## Screening crystals that contain gallium for a chosen minimum direct gap

The problem is to find which of 13 crystals that contain gallium has a minimum direct gap of 0.46 eV, within 0.10 eV. The minimum direct gap is calculated with rVV10 in Quantum ESPRESSO, for one candidate at a time. The geometries were not optimized anew: they had been relaxed beforehand with r2SCAN.

The known values of the mean atomic mass for the candidates are given in the following table.

```
candidate,mean atomic mass (u)
Al2GaN3 (P4/nmm),27.62
Al5Ga3As8 (Cm),58.97
Ga3As2P (Imm2),65.00
Ga4SbAsP2 (I-42m),67.19
AgGaS2 (I-42d),60.43
NbGaO4 (C2/m),37.77
AlGaB2N4 (Cm),21.79
LiGaS2 (I-42d),35.20
GaP (wurtzite),50.35
GaIn2P3 (Imm2),65.38
ScGaIn2N4 (Pm),50.04
AlGaIn2N4 (Pm),47.80
YGaIn2N4 (Pm),55.54
```

For crystals that contain gallium, earlier results indicate that the minimum direct gap is mostly smaller where the mean atomic mass is higher. The choice of candidate is guided accordingly. The first calculation, for Ga3As2P, yields a minimum direct gap of 0.74 eV. This is too high, so a crystal with a higher mean atomic mass is taken next: Ga4SbAsP2, with a mean atomic mass of 67.19 u. It gives 0.50 eV. The result matches the target of 0.46 eV within the tolerance, so this is the crystal we were looking for.